Tuning the lattice parameter a of Si2GeC (R3m) by share of Si replaced by Sb

At what share of Si replaced by Sb does the lattice parameter a of Si2GeC (R3m) reach 3.568 Å, within 0.020 Å? To be settled by PBEsol calculations in VASP. We are restricted to 0, 7.14, 12.5 and 25 %. Any other setting cannot be run.

At 25 % the result is 3.689 Å. An end setting was used first and its value is too high. Only one side is left to search, and 7.14 % comes next, with 3.508 Å.

A straight line through the last two runs reaches the target at about 13.1 %. Nearest available setting is 12.5 %, which gives 3.578 Å. This is close enough to 3.568 Å, so the search ends here, after three runs.